Which of 10 crystals of two elements has a density of 6.541 g/cm³, to within 0.300 g/cm³? To find out, the density is calculated for one candidate at a time with PBEsol+SOC in the unnamed plane-wave code. The candidates and their known values of mean atomic mass are these:

| candidate | mean atomic mass (u) |
|---|---|
| Li2O (Pn-3m) | 10.0 |
| LaB6 (Pm-3m) | 29.1 |
| TlAs (CsCl type) | 139.7 |
| SrSn3 (Cu3Au type) | 110.9 |
| GaGe (I-4m2) | 71.2 |
| HfO2 (P4_2/nmc) | 70.2 |
| Mg3As2 (P-3m1) | 44.6 |
| GaBi (zinc blende) | 139.4 |
| Na3Bi (Fm-3m) | 69.5 |
| BaSn3 (Cu3Au type) | 123.4 |

Looking at earlier results for crystals of two elements, a higher mean atomic mass generally comes with a higher density. This trend, limited to crystals of two elements, shapes the search.

Beginning with GaBi, we obtain a density of 7.185 g/cm³.

To bring the value down, the next choice has a lower mean atomic mass: BaSn3, at 123.4 u, giving 7.049 g/cm³.

A straight line through the last two results puts the target at a mean atomic mass of about 63.6 u. The nearest of the remaining candidates is Na3Bi, at 69.5 u, and it gives 4.165 g/cm³.

From the last two results, the linear estimate is a mean atomic mass of about 113.9 u. SrSn3 comes nearest among those not yet tried, with 110.9 u, and gives 6.748 g/cm³.

With that result, the search has found its crystal, after four runs.